Using SIESTA and PBE, we sought the strain along [0001] under uniaxial stress at which the volume per atom of MgZn3O4 (P3m1) comes to 12.354 Å³, with a tolerance of 0.007 Å³. The calculations are limited to -3, -2, -1 and 0 %.

At 0 %, the starting value is 12.400 Å³. The value so far is too high. Since stretching a crystal usually gives it more volume, the next setting is -1 %, which gives 12.349 Å³. The target, 12.354 Å³, is met within tolerance, and the search ends.